**Finding the share of Zn replaced by Cd that gives ZnO (rock salt) a target density of states near the Fermi level**

Which share of Zn replaced by Cd brings the density of states near the Fermi level of ZnO (rock salt) to 0.224 states/eV per atom, within 0.010 states/eV per atom? PBEsol calculations in GPAW 26.7.0 give the answer. Before these calculations, the crystal structures had been relaxed with r2SCAN. The only available settings are 25, 50, 75 and 100 %.

The first run, at 50 %, gives 0.143 states/eV per atom. This is below the target. With a single run the direction is unclear, so 100 % is tried next: 0.297 states/eV per atom. The linear estimate from the last two runs is about 76 %, so the next run is at 75 %, the nearest setting: 0.220 states/eV per atom. The target, 0.224 states/eV per atom, is reached within tolerance, so the search ends here after three runs.

All runs described above, in the order they were made:

| share replaced (%) | DOS within 0.4 eV of the Fermi level (states/eV per atom) |
|---|---|
| 50 | 0.143 |
| 100 | 0.297 |
| 75 | 0.220 |